For Li2O (antifluorite), the minimum direct gap should be 5.16 eV, within 0.02 eV. Which strain along [001] under uniaxial stress gives this? PBEsol calculations in the unnamed plane-wave code are used to find out. Runs are possible only at 0, +1.5, +3 and +4.5 %.

At 0 %, the first run gives 5.34 eV. The first value was too high, and it came from an end setting. Only one direction is open. The next run uses +1.5 % and gives 5.23 eV. A linear estimate from the last two runs gives about +2.5 %. The closest setting we can use is +3 %. The result is 5.12 eV. The results for +1.5 % and +3 % bracket 5.16 eV. Both miss the tolerance. We report +3 % as the closest, with 5.12 eV. A straight line through the two results gives about +2.5 % for the target.